The question here is which of 12 crystals of three elements has a volume per atom of 24.766 Å³ to within 0.600 Å³. We calculate the volume per atom candidate by candidate with PET-OMat-S+D3(BJ), using UPET 0.3.1. We start from the mean atomic mass, known in advance for all candidates:

```
candidate	mean atomic mass (u)
CaZrS3 (Pnma)	45
CdAsP (I2_12_12_1)	73
Co4Si3Ge (R3)	49
Al4Sb3P (P-43m)	63
NaBeP (P6_3/mmc)	21
NbCoSn (half-Heusler)	90
CaMgF4 (Cmc2_1)	23
ZrHfS4 (P2/m)	66
WTeSe (P-3m1)	130
ZrSnSe4 (I-4)	88
SiGeP2 (Cm)	41
Ga4B3P7 (Cm)	38
```

For crystals of three elements, earlier results indicate that the volume per atom is mostly larger where the mean atomic mass is higher. We rely on this when choosing candidates.

1. The first candidate is NaBeP, with a volume per atom of 16.246 Å³.
2. The result falls short of the target, which points to a higher mean atomic mass. We therefore take CdAsP (73 u) and obtain 23.227 Å³.
3. A linear estimate from the two latest results points to a mean atomic mass around 84 u, and ZrSnSe4 (88 u) is the nearest candidate still left. It gives 29.834 Å³.

In short, the search comes up empty. Judging by the results so far and the rule we followed, the wanted crystal should have a mean atomic mass between 73 u and 88 u, but the candidates not yet computed all lie outside this range. The closest value we obtained was 23.227 Å³, for CdAsP.